**Searching films that contain oxygen for a given electron affinity**

Which of 9 films that contain oxygen has an electron affinity of 3.35 eV, within 0.10 eV? The electron affinity is calculated with PBEsol in Quantum ESPRESSO, one candidate at a time.

The table below lists the band gap of every candidate, taken from earlier calculations.

\begin{tabular}{lrrr}
\hline
candidate & crystal structure & film & band gap (eV) \\
\hline
NbBO4(110) & I4\_1/amd & 8.8 Å & 2.74 \\
KCaCO3F(11-20) & P-6m2 & 10.2 Å & 4.12 \\
ZnCdO2(010) & Pmc2\_1 & 12.0 Å & 0.43 \\
NaAgO(110) & half-Heusler & 3.9 Å & 0.77 \\
LaSO(110) & Cmce & 5.4 Å & 2.09 \\
Cs2BrClO6(010) & Cm & 12.8 Å & 4.16 \\
NaClO3(001) & P2\_1/m & 6.2 Å & 5.37 \\
V2Zn2O7(110) & C2/m & 15.1 Å & 2.13 \\
KLaTi2O6(100) & I-42m & 8.2 Å & 2.34 \\
\hline
\end{tabular}

In films that contain oxygen, as earlier results show, the electron affinity is mostly smaller where the band gap is larger. This points to which candidate to take. For the first candidate, NaClO3(001), the calculation gives 1.38 eV. To bring the value up, we pick a crystal whose band gap is smaller: KCaCO3F(11-20), at 4.12 eV. The result is 1.66 eV. The result is below the target. We therefore turn to a crystal with a smaller band gap, namely V2Zn2O7(110) (2.13 eV), and obtain 5.29 eV. A linear estimate based on the last two results points to a band gap of about 3.19 eV. We take NbBO4(110), whose band gap of 2.74 eV is closest among those left, and get 5.15 eV. We can now state the result of the search. Based on what has been computed and on the rule that directed the choices, the band gap we are looking for lies between 2.74 eV and 4.12 eV. No untried candidate falls within these limits. The closest result remains that of KCaCO3F(11-20), at 1.66 eV.